This section searches for the biaxial strain in the (110) plane that brings the maximum zone-centre phonon frequency without LO shift of GeO2 (rutile) to 890.6 cm⁻¹, within 3.0 cm⁻¹. All runs use r2SCAN in the unnamed code. For this question, the available settings are -2.25, -1.5, -0.75 and 0 %, and we cannot compute any values in between.

We begin with a run at 0 %, which gives 855.0 cm⁻¹.

I start at one end of the range, and the result falls short. This leaves settings on one side only. With -1.5 %, the value becomes 890.3 cm⁻¹. The result falls within the tolerance, so no further run is needed.